Among 15 films with (11-20) faces, which one reaches an electron affinity of 2.905 eV within 0.100 eV? r2SCAN calculations in VASP 6.6.1 test one candidate at a time. The crystal structures were relaxed with PBE beforehand.

The band gap of each candidate is known from earlier calculations and is listed below.

```
candidate,crystal structure,film,band gap (eV)
GaInSb2(11-20),R3m,9.1 Å,0.8
Al3AsP2(11-20),P3m1,9.9 Å,1.2
K2HCl(11-20),R-3m,8.6 Å,3.6
GaAlSb2(11-20),P3m1,8.8 Å,1.2
Al2CO(11-20),P-6m2,5.2 Å,2.1
LiMgH3(11-20),R3c,5.0 Å,3.5
ScAlN2(11-20),–,"9 Å, Al at the surface",1.4
BaMg2P2(11-20),P-3m1,13.2 Å,1.7
Y2Te2O(11-20),P-6m2,8.0 Å,1.2
GaInAsN(11-20),P3m1,7.4 Å,0.4
GeTe(11-20),R3m,10.6 Å,0.8
Sb(11-20),R-3m,6.6 Å,0.4
AlGa2In2P5(11-20),R3m,6.0 Å,0.9
BaMgC2O6(11-20),R-3m,5.1 Å,4.6
Pb3TeSeS(11-20),P3m1,6.6 Å,0.9
```

For films with (11-20) faces, earlier results link a larger band gap to a smaller electron affinity in most cases. The choice of the next candidate follows this trend.

1. The first candidate is K2HCl(11-20), with an electron affinity of 0.593 eV.
2. This is too low, so the next candidate has a smaller band gap: Al3AsP2(11-20), at 1.2 eV. It gives 4.581 eV.
3. A straight line through the two latest results gives about 2.2 eV for the band gap. The nearest candidate left, Al2CO(11-20) at 2.1 eV, gives 2.865 eV.

The result lies within the tolerance, so this crystal is the one sought. The search took three runs.